### Pressure needed to reach a target lattice parameter c in Ru (hcp)

Using GFN1-xTB in tblite, we determine at which pressure the lattice parameter c of Ru (hcp) comes to 4.350 Å, within 0.004 Å. For this question, results exist at 0, 4, 8 and 16 GPa only.

The search starts at 16 GPa, and the value there is 4.268 Å. The value so far is too low. Since pressure usually shortens the lattice parameters, the next setting to try is 4 GPa, which gives 4.326 Å. Drawing a straight line through the last two points gives about -1.0 GPa for the target. The nearest setting we can use is 0 GPa. It gives 4.350 Å. The value is within the tolerance, which completes the search after three runs.